The question addressed is which of 14 crystals of space group P3m1 that contain nitrogen reaches an elastic constant C44 of 145.83 GPa, within 5.00 GPa. The elastic constant C44 is obtained candidate by candidate from SevenNet-l3i5 calculations in SevenNet. The table below lists the formation energy of the candidates, taken from earlier calculations.

```
candidate   formation energy (eV/atom)
HfTiTaN3                        -1.483
Hf2TiCN2                        -1.533
NbVCN                           -0.707
ZrHfTaN3                        -1.479
Nb5MoC3N3                       -0.623
HfTiCrN3                        -1.265
Ti2Nb3WN6                       -1.040
HfNbCrN3                        -1.004
Ti2NbMoN4                       -1.106
TaNbN                           -0.811
Ga2InAs2N                        0.000
Al2Ga4P3N3                      -0.350
TiNb2CN2                        -1.023
NbMoN                           -0.455
```

For crystals of space group P3m1 that contain nitrogen, earlier results indicate that the elastic constant C44 is mostly lower where the formation energy is higher. This trend is used to choose the next candidate.

The search begins with ZrHfTaN3, which gives 119.59 GPa. The value is below the target. A lower formation energy is therefore sought, and Hf2TiCN2 (-1.533 eV/atom) is calculated next, giving 144.94 GPa. The calculation for Hf2TiCN2 gives 144.94 GPa, which meets the target. The search thus ends after two runs.